The task was to identify, among 10 sheets that contain tin, a crystal with a minimum direct gap of 0.9 eV ± 0.1 eV. I calculated candidates one by one using LDA in SIESTA 5.4.2.

The mean nearest-neighbour distance of each candidate is known from earlier calculations and is listed below.

| candidate | form | mean nearest-neighbour distance (Å) |
|---|---|---|
| HfSn2S6 | single layer | 2.547 |
| SnO2 | single layer | 2.107 |
| PtSn2S6 | single layer | 2.461 |
| GeSnSe2S2 | 2 layers | 2.525 |
| SnBiSbS4 | parallel, S over Sb | 2.764 |
| SnPbSe2 | single layer | 2.758 |
| ZrSn3S8 | 2 layers | 2.560 |
| SnBiSbTe4 | parallel, Te over Bi | 3.063 |
| HfSnO3 | 2 layers | 2.080 |
| SnSb2Te4 | single layer | 3.034 |

Earlier results for sheets that contain tin link the two properties: a larger mean nearest-neighbour distance mostly means a smaller minimum direct gap. I pick the candidate accordingly.

1. I started with HfSnO3 and obtained 3.2 eV.
2. Since the value exceeds the target, I took SnBiSbS4, whose mean nearest-neighbour distance is larger at 2.764 Å. The result was 0.4 eV.
3. By a linear estimate from the last two results, the target corresponds to a mean nearest-neighbour distance near 2.642 Å. The closest candidate left is ZrSn3S8, at 2.560 Å. It gave 1.0 eV.

That matches the target of 0.9 eV within the tolerance, so this is the crystal I was after.